The aim is to find the biaxial strain in the (010) plane at which the in-plane stress of MnFe3 (Pmm2) reaches 4.5 GPa, within 1.0 GPa. This is determined by a series of PBE calculations in GPAW 26.7.0. Within this study, a crystal can be evaluated at -1.6, -0.8, +0.8 and +1.6 % only.

The search begins at −0.8 %, where the result is −5.3 GPa. The result up to this point is too low. Given that more stretching needs more tensile stress, the setting +1.6 % is examined next. It gives 9.3 GPa. A linear estimate from the last two runs places the target near +0.81 %. The closest setting available is +0.8 %, which yields 4.9 GPa. The result lies within the tolerance, so the search is concluded.